To find a band gap of 1.0 eV, within 0.1 eV, among 11 crystals of space group R-3m, we calculate the band gap of single candidates in turn, with LDA in FLEUR. We did not relax the structures with the same method: that step had already been done with HSE06+D3.

The following table gives the mean atomic mass of all candidates, known before the search begins.

```
candidate  mean atomic mass (u)
MgAl2Se4                   56.3
P2Te2Se                    79.2
GaSe                       74.3
As2Te2Se                   96.8
As2Te2S                    87.4
GaTe                       98.7
InS                        73.4
La2Te2S                   113.0
GaS                        50.9
Sc2Te2S                    75.4
MgCl2                      31.7
```

For crystals of space group R-3m, earlier results suggest that mean atomic mass and band gap mostly move in opposite directions. A candidate with a higher mean atomic mass is therefore likely to have a smaller band gap, and we choose accordingly.

We begin with GaSe, for which the calculation gives 0.6 eV. Too low, then, and so the next candidate should have a lower mean atomic mass. We take InS (73.4 u) and find 0.6 eV. The result is below the target. We therefore try MgAl2Se4, with a lower mean atomic mass of 56.3 u, and obtain 1.0 eV. That is close enough to the target of 1.0 eV, so this crystal is our answer.